### Tuning the electron affinity of Ge (P4_32_12) by thickness of a hydrogen-capped film with (001) faces

We search for the thickness of a hydrogen-capped film with (001) faces that brings the electron affinity of Ge (P4_32_12) to 3.74 eV within 0.03 eV, using PBEsol in VASP. Runs are available at 5.3, 7, 8.8 and 10.5 Å and at no other setting.

The search begins at 10.5 Å, which gives 3.90 eV. With the first run at an end setting already too high, the search continues in the one direction left open. It tries 7 Å and obtains 3.68 eV. Since the results at 7 Å and 10.5 Å bracket the target, the next run uses 8.8 Å, which lies between them, and yields 3.75 eV. This falls inside the tolerance, and no further run is needed.